The effective electron mass of crystals of space group P1 and a search for a chosen value

The question here was which of the 11 crystals of space group P1 reaches an effective electron mass of 0.217 mₑ to within 0.020 mₑ. I used r2SCAN in VASP and calculated the candidates one after the other. From earlier calculations, I already knew the band gap of each candidate. These values are listed here:

| candidate | band gap (eV) |
|---|---|
| Zn2Sn2SbAsP2 | 0.5 |
| Mg5ZnAl4N8 | 3.0 |
| Hf3Si6Ge3N16 | 3.4 |
| Si5Ge7P16 | 0.5 |
| ZnCd6HgSe8 | 0.9 |
| Na4Mg2SeS3 | 3.2 |
| CaMgGe4O10 | 3.3 |
| NaAg3Ge2S6 | 1.4 |
| ZnAg2HgAs2S6 | 1.8 |
| SiGeSO3 | 4.2 |
| Cd4HgTe4Se | 0.7 |

My choice was guided by a trend in earlier results for crystals of space group P1: those with a larger band gap mostly also have a larger effective electron mass.

The first candidate I calculated was ZnAg2HgAs2S6, and its effective electron mass came out as 0.572 mₑ. Since the result was above the target, I moved to a smaller band gap and tried Zn2Sn2SbAsP2 (0.5 eV), which gave 0.051 mₑ. A linear estimate from the last two results pointed to a band gap of about 0.9 eV. I picked ZnCd6HgSe8, with 0.9 eV, as the closest remaining crystal and obtained 0.084 mₑ. This was too low, so I chose a crystal with a larger band gap next: NaAg3Ge2S6, whose band gap is 1.4 eV. It gave 0.238 mₑ. In the end, the search gave no crystal in the range I needed. My results and the search rule placed the wanted band gap between 0.9 eV and 1.4 eV, and none of the candidates still open to me has a value there. The nearest result I obtained belongs to NaAg3Ge2S6, with 0.238 mₑ.